To find a crystal with a maximum zone-centre phonon frequency without LO shift of 179 cm⁻¹, within 40 cm⁻¹, among 11 crystals of three elements, the candidates are calculated successively with rev-vdW-DF2 in VASP 6.6.1.

The candidates, together with their mean nearest-neighbour distances from earlier calculations, are listed below.

```
candidate	structure	mean nearest-neighbour distance (Å)
BaSnO2	P4/nmm	2.41
CdGeSe	P3m1	2.80
AlBN2	Pmma	1.54
HgPbS2	R3m	2.65
GePbO2	P4/nmm	2.18
AlPS4	I222	2.10
Ga2TeSe	P6_3mc	2.52
CaSnO2	P4mm	2.22
NbBO4	Cmmm	1.61
LiSbO2	P4mm	2.00
WSeO	P-6m2	2.31
```

Among crystals of three elements, a larger mean nearest-neighbour distance has in earlier results mostly gone together with a lower maximum zone-centre phonon frequency without LO shift. The search draws on this tendency.

The first calculation, for AlPS4, gives a maximum zone-centre phonon frequency without LO shift of 564 cm⁻¹. The result lies above the target. A candidate with a larger mean nearest-neighbour distance is therefore selected, namely BaSnO2, at 2.41 Å, and its calculation yields 398 cm⁻¹. Since the value exceeds the target, the next candidate should have a larger mean nearest-neighbour distance. The choice falls on HgPbS2 (2.65 Å), which gives 297 cm⁻¹. To lower the result, the search moves to a larger mean nearest-neighbour distance, selecting CdGeSe (2.80 Å). The value obtained is 158 cm⁻¹. Accordingly, this is the crystal that was looked for, and no further candidates need be examined.